The aim was to find the strain along [100] under uniaxial stress at which the volume per atom of MgSiO3 (Cmcm) reached 8.175 Å³, within 0.010 Å³. Calculations with PBEsol in VASP were used. Runs were possible only at -1.2, 0, +1.2 and +2.4 %.

The search started at +2.4 %, which gave 8.331 Å³. The last value came out too high. As stretching a crystal usually gives it more volume, the appropriate side was clear, and +1.2 % produced 8.253 Å³. The last two results, joined by a straight line, pointed to about 0.0 %. The nearest setting was 0 %, which gave 8.175 Å³. As this lay within the tolerance, the search stopped here, having used three runs.